The question here is at which thickness of a film with (110) faces the electron affinity of HgS (zinc blende) reaches 4.98 eV, within 0.03 eV. We answer it with PBEsol calculations in GPAW 26.7.0. The available settings are limited to 6.2, 10.4, 14.6 and 18.7 Å.

We start at 14.6 Å and get 5.17 eV. That is too high, and a single run doesn't tell us which way to go, so a second run is made at 18.7 Å. It gives 5.28 eV.

That moved away from the target. The next run is on the other side, at 10.4 Å, and gives 4.98 eV. This lies within the tolerance around the target of 4.98 eV, and the search stops after three runs.